Finding the biaxial strain in the (001) plane that gives ZrV2 (cubic Laves) a chosen strain normal to the plane

We look for the biaxial strain in the (001) plane that brings the strain normal to the plane of ZrV2 (cubic Laves) to -2.018 % within 0.400 %, using AM05 in SIESTA 5.4.2. Only -2.4, -1.2, +1.2 and +2.4 % are available as settings for the runs.

We start at -1.2 % and obtain 2.072 %. We know that a crystal that is stretched in a plane usually gets thinner across it. With the current value too high, this points to +1.2 %, which yields -1.795 %. That is close enough to the target -2.018 %, and the search ends. It takes two runs in total.